# Films that contain nickel screened for a target maximum atomic spin moment

Out of 11 films that contain nickel, one with a maximum atomic spin moment of 0.81 μB is wanted, within 0.10 μB. The maximum atomic spin moment of each candidate is calculated separately, with PBEsol in VASP 6.6.1.

The following table gives the density of states near the Fermi level of the candidates, based on earlier calculations.

| candidate | crystal structure | film | DOS within 0.2 eV of the Fermi level (states/eV per atom) |
|---|---|---|---|
| Co3Ni2Ru(110) | Pmmm | 8.1 Å | 1.471 |
| CoNiRu(010) | Pmm2 | 12.5 Å | 1.427 |
| MnFeNiPt(110) | P4mm | 7.6 Å | 0.885 |
| MnCoNiPd(110) | Pmm2 | 6.3 Å | 0.955 |
| CoNi(11-20) | WC type | 7.3 Å | 1.442 |
| NiCuPd2(110) | – | 8 Å, Cu at the surface | 1.451 |
| FeCoNi2B2(110) | Fmm2 | 5.4 Å | 0.947 |
| Ta2FeNiB4(001) | – | 8 Å, Fe at the surface | 0.481 |
| Ni3Pd2(100) | C2/m | 3.7 Å | 1.766 |
| Mn2FeNi(110) | P4/mmm | 4.0 Å | 0.861 |
| CoNi3(0001) | P6_3/mmc | 8.0 Å | 1.413 |

Since earlier results for films that contain nickel mostly pair a higher density of states near the Fermi level with a smaller maximum atomic spin moment, the density of states near the Fermi level of each candidate serves as a guide to its maximum atomic spin moment.

The first candidate is CoNi3(0001), and its maximum atomic spin moment comes out at 1.81 μB. That is too high. A candidate with a higher density of states near the Fermi level is needed, so Ni3Pd2(100) (1.766 states/eV per atom) comes next and gives 0.86 μB. The result lies within the tolerance, which makes this the crystal the search set out to find.